Which of these 10 crystals with the rock-salt structure has a formation energy of -2.5444 eV/atom, give or take 0.0900 eV/atom? One candidate at a time, LAK calculations in VASP 6.6.1 answer that.

Already known for every crystal is the mean atomic mass, given in the table below.

<table>
<tr><th>candidate</th><th>mean atomic mass (u)</th></tr>
<tr><td>YS</td><td>60.5</td></tr>
<tr><td>ZrN</td><td>52.6</td></tr>
<tr><td>SrTe</td><td>107.6</td></tr>
<tr><td>SrS</td><td>59.8</td></tr>
<tr><td>CaTe</td><td>83.8</td></tr>
<tr><td>GaN</td><td>41.9</td></tr>
<tr><td>KF</td><td>29.0</td></tr>
<tr><td>YP</td><td>59.9</td></tr>
<tr><td>CaS</td><td>36.1</td></tr>
<tr><td>PdSb</td><td>114.1</td></tr>
</table>

Going by earlier results for crystals with the rock-salt structure, those with a higher mean atomic mass mostly have a higher formation energy. This guides which one to try.

1. For CaTe, the first candidate, the calculation gives -1.7418 eV/atom.
2. Too high. Moving to a lower mean atomic mass, the next candidate is SrS at 59.8 u, giving -2.4928 eV/atom.

SrS meets the target with -2.4928 eV/atom, after two runs.